Finding the pressure that gives ZrTeH2O6 (R-3) the volume per atom we want

Here is how I looked for the pressure that brings the volume per atom of ZrTeH2O6 (R-3) to 9.02 Å³, within 0.03 Å³. All runs used PET-MAD-S 1.6 in UPET. Runs are possible at 0, 4, 8 and 16 GPa and at no setting in between.

The first run, at 0 GPa, gave 9.18 Å³.

With the current value too high, and given that pressure lowers the volume per atom, the sensible next step was 4 GPa. It produced 9.01 Å³.

That was close enough, so the search ended after two runs.

An interpolation between the runs places exactly 9.02 Å³ at about 3.76 GPa.